Using PBEsol in the unnamed code, we determine at which biaxial strain in the (001) plane the in-plane stress of PaInRu2 (Heusler) comes to 3.341 GPa, within 0.200 GPa. For this question, results exist at -1.6, -0.8, +0.8 and +1.6 % only.

The first run, at +0.8 %, gives 1.347 GPa.

Because more stretching needs more tensile stress, a result that is too low tells us which side to search on. The next run uses +1.6 % and gives 3.302 GPa.

Since this lies within the tolerance, the search is finished.